Among 9 crystals that contain lead, the aim was to find one with a density of 9.37 g/cm³ within 0.20 g/cm³. The density was calculated for one candidate at a time with PBEsol in VASP. For all candidates, the mean atomic mass had been determined previously. The values are listed below.

```
candidate,mean atomic mass (u)
Sc2PbS4 (Pnma),61
SrTi2PbO6 (P-6m2),49
CdSn2PbS4 (C2/m),86
HfSnPb2O6 (I4mm),81
CrPb2 (P6_422),155
YCo2Pb2 (I4/mmm),124
SmFe2Pb2 (I4/mmm),135
CaTi2PbO6 (I-42m),44
Co2Pb3 (P-4c2),148
```

Among crystals that contain lead, earlier results showed that the density was mostly higher where the mean atomic mass was higher, and candidates were chosen accordingly.

1. A first calculation for CdSn2PbS4 yielded a density of 6.09 g/cm³.
2. The result was too low, so a crystal with a higher mean atomic mass was chosen next: SmFe2Pb2, with a mean atomic mass of 135 u. It gave 10.37 g/cm³.
3. A linear estimate from the two most recent results put the target near a mean atomic mass of 124 u. The closest remaining candidate was YCo2Pb2, with 124 u, which yielded 10.14 g/cm³.

No further candidate was calculated. Taken together, the results and the search rule indicated mean atomic mass between 86 u and 124 u for the wanted crystal, yet no untried candidate had a value there. Of all the results, that of YCo2Pb2 came closest, with 10.14 g/cm³.